For 9 crystals that contain bromine, the aim was to find one with a density of states near the Fermi level of 0.52 states/eV per atom, within 0.01 states/eV per atom. The density of states near the Fermi level was obtained one candidate at a time, with r2SCAN in the unnamed plane-wave code. Before these calculations, the structures were relaxed with rVV10. For each candidate, the mean atomic mass, which was known beforehand, is given in the following table.

| candidate | structure | mean atomic mass (u) |
|---|---|---|
| TiCrBr2O2 | Pmm2 | 49 |
| SiSeBr2 | C2/m | 67 |
| RuPBr | P-6m2 | 71 |
| FeNi2Br5Cl | P3m1 | 68 |
| LuSnPBr | R3m | 101 |
| ScVBr6 | P-31m | 72 |
| Mg2FeBr5Cl | P3m1 | 60 |
| Cd2FeBr5Cl | P3m1 | 80 |
| SiSBr2 | C2/m | 55 |

For crystals that contain bromine, a higher mean atomic mass has been found in earlier results to go mostly with a higher density of states near the Fermi level. The choice was guided by this.

1. First, TiCrBr2O2 was calculated, with a result of 0.49 states/eV per atom.
2. Too low, so the search moved to a higher mean atomic mass, choosing SiSBr2 at 55 u. It gave 0.29 states/eV per atom.
3. The result for SiSBr2 moved away from the target, against the rule of thumb, so the mean atomic mass is not all that counts. The search was continued. To bring the result up, Cd2FeBr5Cl was taken next, as its mean atomic mass of 80 u is higher. It gave 0.37 states/eV per atom.
4. To bring the result up, LuSnPBr was taken next, as its mean atomic mass of 101 u is higher. It gave 0.52 states/eV per atom.

The tolerance is met, so this is the crystal that was being looked for.